The task is to find, among 13 crystals of space group I-4m2, a crystal with a maximum zone-centre phonon frequency without LO shift of 330 cm⁻¹, give or take 30 cm⁻¹. Calculations with r2SCAN, carried out in the unnamed code, are made for one candidate after another. Before the search begins, it helps to recall the mean nearest-neighbour distance of each candidate, which earlier calculations have already provided. These values are given in the following table.

```
candidate    mean nearest-neighbour distance (Å)
Mg2Zn2CdS5                                2.3982
LuScTa2O8                                 1.8947
ZrZnAgC2                                  2.1218
GaIn2As2P                                 2.5204
Al3Ga2As5                                 2.4559
Ga3In2N5                                  2.0019
TiGeO4                                    1.8937
AlGa4Sb5                                  2.6585
TiWC                                      2.0461
LuScV2O8                                  1.7852
In5Bi2P3                                  2.6583
Mg2Zn2CdTe5                               2.7222
TiTaNb2C4                                 2.1980
```

Among crystals of space group I-4m2, a larger mean nearest-neighbour distance has mostly gone together with a lower maximum zone-centre phonon frequency without LO shift in earlier results, and the search uses this to decide which candidate to try. Our first calculation is for ZrZnAgC2, and it returns a maximum zone-centre phonon frequency without LO shift of 625 cm⁻¹. Being above the target, the result points toward a larger mean nearest-neighbour distance, so we calculate GaIn2As2P (2.5204 Å) and find 318 cm⁻¹. This is within the tolerance around the target of 330 cm⁻¹, so the crystal sought has been found.